We look for a crystal among 11 crystals that contain tungsten with a maximum zone-centre phonon frequency without LO shift of 293 cm⁻¹. A deviation of up to 20 cm⁻¹ is accepted. Each candidate is calculated separately with VASP at the PBEsol level.

Each candidate comes with a known mean atomic mass, shown here.

| candidate | structure | mean atomic mass (u) |
|---|---|---|
| TiTaW2 | Cmm2 | 149.1 |
| WMoC2 | P-3m1 | 76.0 |
| MgW | Cmmm | 104.1 |
| TaW3 | Fm-3m | 183.1 |
| RuWSi | half-Heusler | 104.3 |
| WS3 | P4/nmm | 70.0 |
| Li2WO4 | spinel | 37.4 |
| WAs | I4_1md | 129.4 |
| CuW | P4/mmm | 123.7 |
| GaCuW2O8 | P2 | 52.4 |
| InWO3 | cubic perovskite | 69.3 |

Among crystals that contain tungsten, a higher mean atomic mass mostly goes with a lower maximum zone-centre phonon frequency without LO shift. This comes from earlier results. It helps us pick the next candidate. First up is TiTaW2, with a maximum zone-centre phonon frequency without LO shift of 226 cm⁻¹. Since the value is too low, we look for a lower mean atomic mass. WAs has 129.4 u. It gives 280 cm⁻¹. This is the crystal the search was after. It took two runs to find it.